Which of 9 point defects in crystals that contain oxygen has a change in volume per atom of 2.533 %, to within 0.100 %? To answer this, the change in volume per atom is calculated candidate by candidate with BEEF-vdW, using VASP.

Values of the distance to the site's neighbours from earlier calculations are available for all candidates and are listed below.

```
candidate  crystal structure                      defect  mean distance to neighbours (Å)
ZnSiO3                   R-3   B-doped, cell of 40 atoms                            2.077
ZnO                 wurtzite  Te-doped, cell of 36 atoms                            2.368
SrTiO3                I4/mcm  Ag-doped, cell of 40 atoms                            2.088
GaInO3              P6_3/mmc  Ni-doped, cell of 40 atoms                            1.954
CoPtO2                  R-3m                      25% Ag                            2.140
WO3                   P4/ncc  Lu-doped, cell of 32 atoms                            2.148
MgAl2O4                 Cmcm   S-doped, cell of 70 atoms                            2.215
SrRu2O6                P-31m   N-doped, cell of 27 atoms                            1.820
MgO                rock salt  Ti-doped, cell of 54 atoms                            2.189
```

Earlier results for point defects in crystals that contain oxygen show that those with a larger distance to the site's neighbours mostly also have a larger change in volume per atom, and this guides the choice of the next candidate. As the first candidate we take CoPtO2 with 25% Ag. Its change in volume per atom comes out at 1.859 %. To raise the value toward the target, a crystal with a larger distance to the site's neighbours is chosen next: S-doped MgAl2O4, at 2.215 Å, which gives 2.471 %. That agrees with the target of 2.533 % closely enough, so this is the crystal in question, and the search stops.